We want to know the pressure at which CoRh2O4 (spinel) has a volume per atom of 10.821 Å³, to within 0.020 Å³. The runs below were done with PET-OMat-S+D3(BJ) in UPET. Keep in mind that runs exist for 0, 2, 4 and 6 GPa only.

The first run, at 4 GPa, gives 10.871 Å³.

The value so far is too high. Since pressure lowers the volume per atom, the next run moves to 6 GPa, which gives 10.761 Å³. For the settings available, 10.821 Å³ cannot be hit. It lies between the results of the neighbouring settings 4 GPa and 6 GPa, and neither is within the tolerance. The nearest result is 10.871 Å³, from 4 GPa. Drawing a straight line between the two gives about 4.9 GPa for the target.